# Strain along [111] under uniaxial stress as a handle on the density of C (diamond)

So, for C (diamond), we're looking for the strain along [111] under uniaxial stress where the density comes out at 3.58 g/cm³, within 0.01 g/cm³. Each run is a PBEsol calculation in Quantum ESPRESSO 7.5. Before guessing, remember that the setting can only be -2.4, -1.2, 0, +1.2 and +2.4 %, because those are the runs we are able to do.

At 0 %, the first calculation comes out at 3.54 g/cm³.
With the value too low, and given that stretching a crystal usually lowers its density, the next setting to try is -1.2 %. It gives 3.58 g/cm³.
That is within the tolerance, so we stop.